At what share of Ag replaced by Na does the density of Ag4Sb4Se7S (R3m) come to 7.0 g/cm³, within 0.1 g/cm³? Calculations with PBEsol in the unnamed code answer this. The available settings are limited to 0, 25, 50, 75 and 100 %.

Our first try is at 75 %, which gives 5.3 g/cm³. Too low so far. To see which way the value moves, we make a second run at 25 %, which gives 6.4 g/cm³. Still short of the target, though closer. Going further, to 0 %, we obtain 6.9 g/cm³. This lies within the tolerance around the target of 7.0 g/cm³, and the search stops after three runs.

The table below lists all the runs described above, in the order in which they were made.

| share replaced (%) | density (g/cm³) |
|---|---|
| 75 | 5.3 |
| 25 | 6.4 |
| 0 | 6.9 |